**On the biaxial strain in the (11-20) plane required for a given band gap of AlInO3 (R3c)**

I searched for the biaxial strain in the (11-20) plane that gives AlInO3 (R3c) a band gap of 3.768 eV, accepting a deviation of 0.020 eV. All runs used HSE06 with VASP. The geometries used here come from an earlier relaxation with PBEsol. It should be said that the calculations are restricted to 0, +1.5, +3 and +4.5 %.

At 0 %, the calculation gives 4.134 eV.

Since the starting point was an extreme setting and the result was too high, the search can only move in one direction. The next candidate is +3 %, and it yields 3.896 eV.

Drawing a straight line through the two most recent points puts the target near +4.6 %, so the next run is at +4.5 %, the closest setting available, and it yields 3.755 eV.

The result is within the tolerance, which ends the search after three runs.